Here we search for the thickness of a film with (001) faces that brings the density of states near the Fermi level of AlCoRu (Cmcm) to 1.350 states/eV per atom within 0.010 states/eV per atom, using PBEsol in GPAW. Keep in mind that runs are possible only at 4.2, 6.4, 8.5 and 10.6 Å.

The starting run at 6.4 Å comes out at 1.270 states/eV per atom.

Too low. With only one point we do not yet know which way to move, so we run at 4.2 Å and get 1.350 states/eV per atom.

That is within the tolerance, and the search ends here.